Finding the pressure at which Si7Ge (Amm2) reaches a set minimum direct gap

I search for the pressure that gives Si7Ge (Amm2) a minimum direct gap of 0.482 eV (tolerance 0.005 eV), calculating with LDA in CP2K 2026.2. The settings available to me are 0, 1.5, 3, 4.5 and 6 GPa, and no others.

Run 1, at 0 GPa, gives 0.592 eV. With the first run at an end of the range and its value too high, only settings on one side remain. I tried 1.5 GPa and got 0.565 eV. The linear estimate from the last two runs is about 6.1 GPa. Nearest setting available: 6 GPa. Result: 0.485 eV. Close enough to 0.482 eV. I stop the search after three runs.